The biaxial strain in the (001) plane at which Al4SiGeS10 (Pmn2_1) attains a given effective electron mass

To determine the biaxial strain in the (001) plane at which Al4SiGeS10 (Pmn2_1) attains an effective electron mass of 0.357 mₑ, within 0.007 mₑ, a series of PBE calculations was carried out in VASP. Only the settings -0.8, 0, +0.8 and +1.6 % can be examined, as the runs are restricted to these values.

The first calculation, at 0 %, gives 0.398 mₑ. To learn how the value responds, a second run at -0.8 % follows the first, too high, result. It gives 0.461 mₑ. From the last two runs, a linear estimate puts the target at roughly +0.52 %. The closest setting that can be used is +0.8 %, where the value is 0.355 mₑ. This lies within the tolerance, and the search ended there.